Calculations with SCAN, done in VASP, are used to find the biaxial strain in the (110) plane at which the mean nearest-neighbour distance of CsI (CsCl type) comes to 3.8667 Å, within a tolerance of 0.0100 Å. For reference, the available settings are -3.6, -2.4, -1.2 and 0 %, and no others.

A first run is made at −1.2 %. The result is 3.9333 Å. A value that is too high calls for a change of setting, and stretching a crystal usually moves its atoms apart. The next choice is −3.6 %, with a result of 3.8378 Å. The last two points define a straight line that meets the target at about −2.9 %. At −2.4 %, the closest available setting, the value is 3.8855 Å. The search ends without a match. The target of 3.8667 Å lies between the results for −3.6 % and −2.4 %, two neighbouring settings, but neither is within the tolerance. The closest is −2.4 %, with 3.8855 Å. A straight line between the two results reaches the target at about −2.9 %.